Using PBEsol in VASP, I searched for the pressure at which GaAlN2 (P-4m2) has a lattice parameter a of 3.141 Å, with a tolerance of 0.004 Å. It should be said that runs could only be carried out at 0, 4, 8, 12 and 16 GPa, and no intermediate settings were considered.

The search began with a run at 4 GPa, giving 3.122 Å. It is known that pressure usually shortens the lattice parameters. As the result up to this point was too low, this pointed towards 0 GPa, which gave 3.142 Å. This is within the tolerance, so the search ended here.